The task is to find a bulk modulus of 113.23 GPa, within 6.00 GPa, among 16 crystals of space group I-4m2. Candidates are calculated one at a time using PET-OMat-S in UPET 0.3.1. Below is the mean nearest-neighbour distance of each candidate, as obtained in earlier calculations.

```
candidate   mean nearest-neighbour distance (Å)
Mg2HgSe2S                                  2.56
SrNiAgAs2                                  2.71
CeFeCoGe2                                  2.51
Hg5TeSe2S2                                 2.68
VMnC                                       1.93
BaCoNiAs2                                  2.57
TiSi2C3                                    1.93
HfSi2C3                                    1.96
Be4CdTe5                                   2.50
In3AsP2                                    2.60
CaCoNiGe2                                  2.51
Al5As2N3                                   2.06
KMnIrAs2                                   2.65
ZrSi2C3                                    1.96
SiGe9                                      2.48
Al3SbAs2                                   2.53
```

Candidates are chosen using a trend seen in earlier results for crystals of space group I-4m2. Those with a larger mean nearest-neighbour distance mostly show a lower bulk modulus.

First, Be4CdTe5: the result is 50.23 GPa. The result falls short of the target. We move to a smaller mean nearest-neighbour distance and take Al5As2N3 (2.06 Å), which yields 119.02 GPa. Al5As2N3 meets the target with 119.02 GPa, after two runs.